The question is at which share of N replaced by C the volume per atom of TaVN2 (Pmm2) reaches 10.098 Å³, within 0.030 Å³. Calculations with PBE in VASP answer it. Only the settings 0, 25, 50, 75 and 100 % are available for runs.

At 100 %, the first run gives 10.573 Å³. Run 1 used the outermost setting. The value was above the target. Settings past this end do not exist. The search therefore continues inward with 75 %. This run gives 10.365 Å³. A linear estimate from the last two runs gives about 43 %. The closest setting available is 50 %. The run there gives 10.187 Å³. The direction was right. The step was too short. A run at 25 % follows and gives 10.030 Å³. Between 25 % and 50 % there is no further setting. Their results enclose the target of 10.098 Å³. Each result is outside the tolerance. The nearest is 25 %. It gives 10.030 Å³. The target would be reached at about 36 % on a straight line.

Every run described above appears in the next table. The order matches the order of the calculations.

| share replaced (%) | volume per atom (Å³) |
|---|---|
| 100 | 10.573 |
| 75 | 10.365 |
| 50 | 10.187 |
| 25 | 10.030 |